# Searching over the pressure for a wanted lattice parameter a of Zr5TaC4 (P3m1)

This search concerns Zr5TaC4 (P3m1). We want its lattice parameter a to come to 3.269 Å, within 0.002 Å, by choosing the pressure. Each setting is calculated with PET-OMAD-S in UPET 0.3.1. The runs are limited to 0, 1.5, 3 and 4.5 GPa.

We start at 3 GPa. The result is 3.248 Å. The last result was too low. The next step follows from the fact that pressure usually shortens the lattice parameters. We therefore try 0 GPa. The run gives 3.269 Å. The value lies within the tolerance. We stop after two runs.